Which of the crystals that contain copper has the wanted mean nearest-neighbour distance

Which of these 13 crystals that contain copper has a mean nearest-neighbour distance of 2.300 Å, within 0.030 Å? I answered this with PBEsol calculations in VASP, one candidate after another. For each candidate the table gives the known mean atomic mass.

```
candidate,structure,mean atomic mass (u)
CdCu2GeS4,I-4,55.05
CoCu9Pt2,P4/mmm,85.08
LiLuCu2,Heusler,77.25
Mn4CoNiCu2Sb4,I-42m,79.29
ScGa3Cu4O8,P-3m1,39.77
CoCu8,I4/mmm,63.03
AlCuAg,Pmmm,66.13
Nb2CuRu,P4mm,87.61
Co2NiCu2,R3m,60.73
TiAl8Cu3,C222,37.86
NiCuRu,I4mm,74.44
CrCuSn2O6,R3,44.90
Co2NiCu3,P-3m1,61.20
```

Earlier results for crystals that contain copper show that those with a higher mean atomic mass mostly have a larger mean nearest-neighbour distance. I use this to guide the choice.

1. I start with Co2NiCu3, which gives 2.399 Å.
2. Too high, so I move to a lower mean atomic mass and pick CdCu2GeS4 (55.05 u). The result is 2.300 Å.

That matches the target of 2.300 Å, so the search ends here after two runs.